This section searches 12 crystals that contain zinc for a minimum optical phonon frequency of 135.0 cm⁻¹ within 6.0 cm⁻¹, calculating one candidate after another with PBE in GPAW 26.7.0.

Known mean atomic mass of the candidates:

| candidate | structure | mean atomic mass (u) |
|---|---|---|
| ZnCdO2 | P3m1 | 52.4 |
| ZnCdHgS3 | P3m1 | 79.1 |
| ZnCdTeSe | R3m | 96.1 |
| Mg2ZnO3 | P-3m1 | 27.0 |
| ZnCo2Ge | Heusler | 64.0 |
| Zn2Cd2TeS3 | P3m1 | 72.4 |
| Li3Zn | Fm-3m | 21.5 |
| MnZnTe2 | P-3m1 | 93.9 |
| ZnAl2Se4 | spinel | 62.2 |
| MgZn2HgTe4 | P-4m2 | 108.3 |
| CdZnS2 | P3m1 | 60.5 |
| ZnSnTeSe | P3m1 | 97.7 |

The choice is guided by earlier results for crystals that contain zinc, in which a higher mean atomic mass was mostly accompanied by a lower minimum optical phonon frequency. The first candidate is CdZnS2, with a minimum optical phonon frequency of 54.2 cm⁻¹. The result falls short of the target. The next candidate has a lower mean atomic mass: Li3Zn (21.5 u), giving 173.4 cm⁻¹. From a straight line through the two latest results, the mean atomic mass sought is about 34.1 u, so Mg2ZnO3, whose mean atomic mass of 27.0 u is nearest among those remaining, is calculated next. It gives 132.8 cm⁻¹. The tolerance is met, and this crystal is the one looked for. The search took three runs.